The minimum direct gap of ZnGeN2 (R-3m) is to be brought to 0.982 eV, with a tolerance of 0.010 eV, by varying the biaxial strain in the (0001) plane. All values are obtained from PBE calculations in CP2K. Only a limited set of settings is available for the calculations, namely -3.6, -2.4, -1.2 and 0 %.

First, the calculation is carried out at 0 %. The result is 0.880 eV. The first run was made at the extreme setting, and the value obtained is too low. Only settings on one side remain, so −1.2 % is taken next. It gives 0.947 eV.

The last step went in the right direction but not far enough, so the setting is moved further, to −2.4 %. This gives 1.021 eV. The search is ended without success. Although 0.982 eV is bracketed by the results for −2.4 % and −1.2 %, both lie outside the tolerance. The best available setting is −1.2 %, with 0.947 eV, while interpolation suggests that the target would be reached at about −1.8 %.